Question: which of 15 single layers reaches an ionisation energy of 6.36 eV, to within 0.08 eV? Candidates are run one after another with rSCAN in VASP. For the structures, we relied on a prior relaxation with PBE+D3(BJ). The band gap of every candidate is already known from earlier calculations:

```
candidate  band gap (eV)
ZrSnS4              0.58
BiBr3               3.33
TiPbBr6             1.68
InSe                2.07
Sb2Te3              0.95
BiSbTe2Se           1.00
Zr2Hf3S10           1.44
Sb2Se3              1.04
SnS2                1.88
MnBi2Te4            1.03
Bi2Te2Se            1.18
WS2                 2.03
GaS                 2.86
Bi2Te3              1.35
ZrS2                1.40
```

Among single layers, a larger band gap has mostly gone with a higher ionisation energy in earlier results, and the search uses that as a guide.

Starting with BiBr3, we get 7.54 eV. That is too high, so next comes a crystal with a smaller band gap: InSe, at 2.07 eV. It gives 6.35 eV. So this is the crystal we were looking for.